Using PET-MAD-S 1.6 in UPET, we look for the biaxial strain in the (11-20) plane at which the volume per atom of TaNbN2 (P-6m2) equals 10.969 Å³ to within 0.030 Å³. The choice is limited to 0, +1, +2 and +3 %. Runs at other settings are not possible.

We start at +3 % and obtain 11.134 Å³. The result so far is too high, and stretching a crystal usually gives it more volume. On that basis the search continues with +1 %, which returns 10.795 Å³. Following a straight line through the last two runs leads to roughly +2.0 %. The closest available setting, +2 %, yields 10.967 Å³. This meets the target of 10.969 Å³ within the tolerance, so no further runs are needed.